This part looks for a crystal among 10 crystals that contain nitrogen whose density is 6.05 g/cm³, with a tolerance of 0.30 g/cm³. Candidates are calculated one after the other with r2SCAN, using the unnamed code. For every candidate, the mean atomic mass is already available, as shown below.

```
candidate             mean atomic mass (u)
Y3ScAl4In4N12 (P3m1)                  43.6
SiGe3Sn2N8 (Pm)                       42.5
Si5PbN8 (R-3m)                        32.8
Sr2NF (Fd-3m)                         52.1
Hf2Ti3NbN6 (Cm)                       56.5
ZrHfNbN3 (Imm2)                       67.4
TiW2N3 (I4/mmm)                       76.3
AuCSN (R3m)                           63.8
NbW2CN2 (C2)                          83.4
HfTi3N4 (Cmmm)                        47.3
```

The choice of candidates was guided by a trend seen in earlier results for crystals that contain nitrogen: those with a higher mean atomic mass mostly have a higher density. For the first candidate, NbW2CN2, the calculated density is 13.24 g/cm³. The result lies above the target, so HfTi3N4 is tried next, as its mean atomic mass is lower (47.3 u). It gives 7.80 g/cm³. A straight line through the two latest results points to a mean atomic mass near 35.7 u. The remaining candidate closest to this is Si5PbN8 (32.8 u). The calculation yields 5.81 g/cm³. Since this lies within the tolerance, this crystal is the one being searched for.